At which biaxial strain in the (001) plane does the minimum direct gap of AlIn3Cu4O8 (C2/m) reach 0.63 eV, within 0.01 eV? We answer this with PBEsol calculations in GPAW. The choice is limited to -1.5, -0.75, 0, +0.75 and +1.5 %, the only settings at which runs can be made.

The search begins at −0.75 %, which gives 0.78 eV.
The result lies above the target. A second run at −1.5 % shows which way to go: it gives 0.83 eV.
A straight line through the last two runs reaches the target at about +1.50 %. The nearest available setting is +1.5 %, which gives 0.63 eV.
This is within the tolerance, so the search stops here.